Going through crystals that contain indium to match a minimum direct gap

Let's search 8 crystals that contain indium for one whose minimum direct gap comes to 1.4 eV, within 0.1 eV, calculating one candidate at a time with revPBE+D3(BJ) in GPAW.

Here is the mean nearest-neighbour distance for every candidate, taken from earlier calculations:

| candidate | mean nearest-neighbour distance (Å) |
|---|---|
| In2SeS (P-6m2) | 2.591 |
| Al3InN4 (P3m1) | 1.913 |
| InP (wurtzite) | 2.537 |
| In4SeS3 (P3m1) | 2.558 |
| In2AsP (P-4m2) | 2.569 |
| AlInSbAs (Pmm2) | 2.567 |
| GaInSe2 (R3m) | 2.564 |
| AlInSbP (Pmm2) | 2.503 |

Here is what guides the choice: among crystals that contain indium, a larger mean nearest-neighbour distance mostly goes with a smaller minimum direct gap, going by earlier results.

The first candidate is AlInSbAs, and it gives 0.4 eV.

This undershoots. The search turns to AlInSbP, whose mean nearest-neighbour distance is smaller at 2.503 Å. The result is 0.4 eV.

The result lies below the target. The next candidate therefore has a smaller mean nearest-neighbour distance, namely Al3InN4 at 1.913 Å, and gives 1.4 eV.

So this is the crystal we were looking for.